For Hg3PbTe3Se (P4/mmm), we seek the pressure at which the density equals 10.5 g/cm³ within 0.1 g/cm³, using PBEsol calculations in VASP. For reference, the available settings are 0, 1.5, 3, 4.5 and 6 GPa, and no others.

The search starts at 0 GPa, with a result of 9.5 g/cm³. The current value is too low. From physics, pressure raises the density, so the search steps to 3 GPa. This gives 10.0 g/cm³. A linear estimate based on the two most recent runs points to about 6.0 GPa. Running at the nearest setting, 6 GPa, gives 10.4 g/cm³. That is close enough to the target of 10.5 g/cm³, and the search stops here.